At which share of Y replaced by Ga does the mean nearest-neighbour distance of Y2O3 (R-3c) reach 2.2299 Å, within 0.0100 Å? PBEsol calculations in Quantum ESPRESSO 7.5 answer this. Calculations are available only at 0, 25, 50, 75 and 100 %.

Run one, at 75 %: 1.9669 Å. One run cannot show the direction for a value below the target. A run at 50 % is added and gives 2.0021 Å. Still short of the target after a step in the right direction. Going on to 0 % gives 2.2237 Å. The result lies close enough to 2.2299 Å, within the tolerance, and the search is complete.

The runs, in the order performed, are as follows.

```
share replaced (%)  mean nearest-neighbour distance (Å)
75                                               1.9669
50                                               2.0021
0                                                2.2237
```